Objective: find the thickness of a film with (100) faces at which the mean nearest-neighbour distance of YSc4N5 (C2/m) reaches 2.161 Å within 0.007 Å. Each run is a PBEsol calculation in Quantum ESPRESSO. Runs are available only at the following settings: 4.6, 9.3, 13.9 and 18.6 Å.

Run 1, at 13.9 Å: 2.139 Å. Since the value falls short of the target and a single point gives no slope, a run at 9.3 Å follows. Result: 2.088 Å.

The value moved away from the target, so the setting is changed to the other side, 18.6 Å. Result: 2.157 Å. The search is terminated: the tolerance is satisfied after three runs.